The question is which of 12 crystals that contain potassium has an effective electron mass of 0.402 mₑ, within 0.010 mₑ. The effective electron mass is calculated with LDA in SIESTA, one candidate at a time. Structures were not relaxed in this step. They had been relaxed beforehand with r2SCAN.

Input data: the minimum direct gap of each candidate, from earlier calculations.

| candidate | structure | minimum direct gap (eV) |
|---|---|---|
| CsKGe2Br6 | Pm | 3.08 |
| K2TaNbO6 | Fm-3m | 1.64 |
| KScAg4O4 | I-4m2 | 1.08 |
| K3PCl6 | Fm-3m | 2.86 |
| K3SbCl6 | Fm-3m | 3.21 |
| K6Si2O7 | P2_1/c | 3.50 |
| K3SbS4 | I-43m | 2.17 |
| RbKNb2O6 | P4/mmm | 1.38 |
| KBiO2 | R-3m | 1.66 |
| K2GePbO4 | C2 | 2.92 |
| K3SbO4 | P-43n | 2.69 |
| K3LiO2 | Pn-3m | 1.57 |

The choice of candidates relies on earlier results for crystals that contain potassium. There, the effective electron mass mostly rises with the minimum direct gap. Those with a larger minimum direct gap mostly have a larger effective electron mass. RbKNb2O6 is calculated first. It gives 0.361 mₑ. Too low. The next pick is K3LiO2, whose minimum direct gap is larger, at 1.57 eV. It gives 0.408 mₑ. The tolerance is met. This crystal is the result of the search.